# Finding the biaxial strain in the (001) plane that gives CrPO4 (Cmcm) the wanted effective hole mass

In this exercise, the biaxial strain in the (001) plane is varied until the effective hole mass of CrPO4 (Cmcm) lies within 0.008 mₑ of 2.097 mₑ. The effective hole mass is calculated with PBEsol in VASP. For this exercise, the available settings are limited to -3, -1.5, 0, +1.5 and +3 %.

The search begins at 0 %, which gives 2.188 mₑ. This is too high, and a single run does not show which way to go, so a second run is made at -1.5 %. It gives 2.284 mₑ. Next, a linear estimate from the last two runs gives about +1.4 %, so the run is made at +1.5 %. It gives 2.122 mₑ. Further along the same way, at +3 %, the result is 2.081 mₑ. Since 2.097 mₑ lies between the results for the adjacent settings +1.5 % and +3 %, and neither is within the tolerance, no available setting fits. The best we can report is +3 %, giving 2.081 mₑ. Linear interpolation between the two suggests about +2.4 %.

To summarise, the next table shows all of these runs in the order they were performed.

| strain (%) | hole mass (mₑ) |
|---|---|
| 0 | 2.188 |
| -1.5 | 2.284 |
| 1.5 | 2.122 |
| 3 | 2.081 |